Here the task is to tune the pressure until the change in volume per atom of CuScO2 (R-3m) is -3.8 %, within 0.1 %. The runs are done with rigid-ion Morse in LAMMPS. You can only run the calculation at the following settings: 1.5, 3, 4.5 and 6 GPa.

Starting at 4.5 GPa, we obtain -3.0 %. The value lies above the target, and one run alone does not show the direction. So we also calculate at 3 GPa and get -2.0 %. The linear estimate from the last two runs is about 5.7 GPa. Of the available settings, 6 GPa is nearest. It gives -3.8 %. This lies within the tolerance of the target, so no further runs are needed.